### Searching crystals of space group P2 for a wanted formation energy

Task: which of 8 crystals of space group P2 has a formation energy of −0.5432 eV/atom, within 0.1000 eV/atom? We calculate the formation energy with r2SCAN in VASP, one candidate at a time. Earlier calculations give the volume per atom of each candidate. The table lists them.

| candidate | volume per atom (Å³) |
|---|---|
| LuScNb2O8 | 12.035 |
| ZrTaNbSi6 | 15.117 |
| TaNbIn2O8 | 12.142 |
| ZrHf2NbO8 | 13.804 |
| LuScTaNbO8 | 12.090 |
| ZrVSi4 | 14.583 |
| TiNbWSi6 | 13.927 |
| W5Mo3 | 15.873 |

Earlier results for crystals of space group P2 show a pattern. Those with a larger volume per atom mostly have a higher formation energy. This guides our choice. The search begins with ZrHf2NbO8, which gives −3.5210 eV/atom. The result is too low, so we go to a larger volume per atom. The next candidate is W5Mo3 (volume per atom 15.873 Å³). We get −0.0019 eV/atom. From the last two points, a straight line suggests a volume per atom near 15.555 Å³. We take ZrTaNbSi6, which has 15.117 Å³. The result is −0.4940 eV/atom. This value is close enough to −0.5432 eV/atom. We have found our crystal.